Finding a crystal with a chosen volume per atom among crystals that contain mercury

Question: which of 11 crystals that contain mercury reaches a volume per atom of 22.349 Å³, within 0.500 Å³? I answer it one calculation at a time, with PBEsol in Quantum ESPRESSO.

The table gives the known mean atomic mass of every candidate.

\begin{tabular}{lr}
\hline
candidate & mean atomic mass (u) \\
\hline
TiCu2HgS4 (I-42m) & 63 \\
Ba2CdHgO4 (P4/mmm) & 81 \\
In2Hg (I4/mmm) & 143 \\
BaHg (CsCl type) & 169 \\
K2HgCl2F2 (I4/mmm) & 55 \\
Zn3HgSe2S2 (Amm2) & 77 \\
VAl4HgSe8 (F-43m) & 71 \\
AlInHgSe4 (I-4) & 94 \\
Zn5HgTe3S3 (P3m1) & 84 \\
CdHg2Te3 (C2) & 149 \\
ZnCdHgTe3 (P3m1) & 127 \\
\hline
\end{tabular}

Among crystals that contain mercury, a higher mean atomic mass has mostly gone with a larger volume per atom in earlier results. This guides my choice.

First candidate: Zn5HgTe3S3. Result: 24.521 Å³. The result is above the target, so the next pick has a lower mean atomic mass. That is VAl4HgSe8, with 71 u, and it gives 22.065 Å³. So this is the one, and I stop here.